VASP 6.6.1 calculations with rev-vdW-DF2 guide the search. The target is a density of 7.783 g/cm³ for TiSnPbC (P3m1), within 0.040 g/cm³. We vary the pressure. Only a fixed set of settings is available: 0, 2, 4 and 8 GPa.

The search starts at 2 GPa, with a result of 7.699 g/cm³.
Physics points the way here: pressure raises the density. With the value too low, we pick 8 GPa. The result is 8.222 g/cm³.
The target lies between the results at 2 GPa and 8 GPa. So we try 4 GPa, between the two. It gives 7.887 g/cm³.
Two neighbouring settings, 2 GPa and 4 GPa, enclose the target of 7.783 g/cm³. Still, both results miss the tolerance, and no setting lies between them. We take 2 GPa as the closest, at 7.699 g/cm³. The straight-line estimate for the target is about 2.9 GPa.